**Tuning the electronic permittivity of ZrO2 (P4_2/nmc) through the biaxial strain in the (100) plane**

For ZrO2 (P4_2/nmc), the biaxial strain in the (100) plane is varied until the electronic permittivity reaches 5.563 within 0.006. Each run is a PBE calculation in VASP 6.6.1. No values are stored for settings other than -4.5, -3, -1.5 and 0 %.

The search opens with a run at 0 %, which gives 5.486.

Starting from an end of the range produced a value that was too low, so all remaining candidates lie on one side. Next in line is -1.5 %, with a result of 5.523.

By a linear estimate from the last two runs, the target lies at about -3.1 %. Running at -3 %, the nearest available setting, gives 5.564.

That result is close enough to 5.563, and the search stops after three runs.